Searching crystals of 5 elements for a wanted band gap

Question: which of the 11 crystals of 5 elements reaches a band gap of 1.239 eV, within 0.100 eV? It is answered by calculating one candidate at a time with PBEsol in VASP 6.6.1. Each candidate's mean atomic mass is listed here:

```
candidate             mean atomic mass (u)
BaSrZrSnO6 (P4_2/m)                   53.1
BaSr2Zr2Nb2O12 (R3m)                  45.9
Y3ScSi6N8O6 (Cm)                      28.7
NaLiTiMoO6 (R3)                       27.0
CsKAgBiBr6 (F-43m)                    96.8
Ca2Si2As2PBr3 (Cm)                    55.7
CdCuAgGeTe4 (I-4)                    108.4
BaSr2TiCrO8 (R3m)                     41.6
ZrHfTi2Nb2N6 (P3m1)                   52.9
AlGa3InBP6 (P1)                       45.6
ZrTi2Ta2VC6 (P3m1)                    56.0
```

To choose the next candidate, use the trend seen earlier for crystals of 5 elements: those with a higher mean atomic mass mostly have a smaller band gap.

First comes BaSr2Zr2Nb2O12. Its band gap is 2.173 eV. Since the value is too high, the search moves to a higher mean atomic mass. The choice is ZrTi2Ta2VC6 (56.0 u), which gives 0.000 eV. By a linear estimate from the last two results, the target lies at a mean atomic mass near 50.2 u. Closest among the rest is ZrHfTi2Nb2N6, at 52.9 u, which gives 0.000 eV. Final answer: not found. The search aimed at 1.239 eV and was guided by a rule which, with the results in hand, puts the required mean atomic mass between 45.9 u and 52.9 u. Every untried candidate lies outside this range. Over the three runs, the closest result was 2.173 eV, for BaSr2Zr2Nb2O12.